Which of the crystals of space group P-3m1 has the net spin moment per atom I need

This page records a search among 8 crystals of space group P-3m1 for a net spin moment per atom of 0.553 μB (tolerance 0.020 μB). Calculations were done one by one with r2SCAN in VASP. Before these calculations, the structures had been relaxed with PBEsol.

From earlier calculations I have the density of states near the Fermi level for every candidate:

```
candidate,DOS within 0.2 eV of the Fermi level (states/eV per atom)
MnMoP2,0.46
CoRu2,0.94
Ba2TiMnSe6,0.27
Ti4Fe2CN,0.53
NbMnAs2,0.73
ZrVN2,0.33
NiPt,1.04
CoCuPd,0.77
```

For crystals of space group P-3m1, earlier results point to a pattern: a higher density of states near the Fermi level usually comes with a larger net spin moment per atom. That is what I went by here.

The first candidate is MnMoP2, and its net spin moment per atom comes out as 0.505 μB.

To bring the value up I chose Ti4Fe2CN, with a higher density of states near the Fermi level (0.53 states/eV per atom). It gives 0.263 μB.

Ti4Fe2CN did not follow the rule of thumb and moved away from the target, so density of states near the Fermi level alone does not decide it. The search goes on. To bring the value up I chose CoRu2, with a higher density of states near the Fermi level (0.94 states/eV per atom). It gives 0.564 μB.

This crystal fits the target within the tolerance, and I stopped the search after three runs.